Our aim is to tune the share of N replaced by C until the distance to the site's neighbours of AlN (rock salt) equals 2.0285 Å within 0.0004 Å, with every step computed using PBEsol in VASP. The settings available for the runs are limited to 0, 3.7, 6.25 and 12.5 %.

The search opens with a run at 3.7 %, and the result is 2.0274 Å.
This is too low, and a single run does not tell us which way to move, so a second run is made at 0 %. It gives 2.0224 Å.
The direction proved wrong, so we go to the other side, to 6.25 %, where the result is 2.0284 Å.
Since this is within the tolerance, no further runs are needed, and the search ends after three runs.